Which of 8 crystals that contain indium has a minimum direct gap of 0.23 eV (tolerance 0.02 eV)? Candidates are evaluated sequentially with PBEsol+D3(BJ) in GPAW. All structures had been relaxed with PBE+D3(BJ) prior to these calculations. The mean atomic mass of each candidate is known beforehand and listed below.

```
candidate	mean atomic mass (u)
InSe (P6_3/mmc)	96.9
InS (P6_3mc)	73.4
In2SeS (P6_3mc)	85.2
InTe (P6_3/mmc)	121.2
InB7N8 (Cmm2)	18.9
InS (P6_3/mmc)	73.4
Ga6In2Se5S3 (P3m1)	71.2
GaIn3TeSe3 (Cm)	97.3
```

Previous results for crystals that contain indium establish a tendency for the minimum direct gap to be smaller where the mean atomic mass is higher. The search makes use of this. Initial candidate: InSe, with 0.27 eV. Since the result is too high, the next candidate has a higher mean atomic mass. GaIn3TeSe3, with 97.3 u, gives 0.24 eV. This crystal is therefore identified as the one sought, and no further candidates are examined.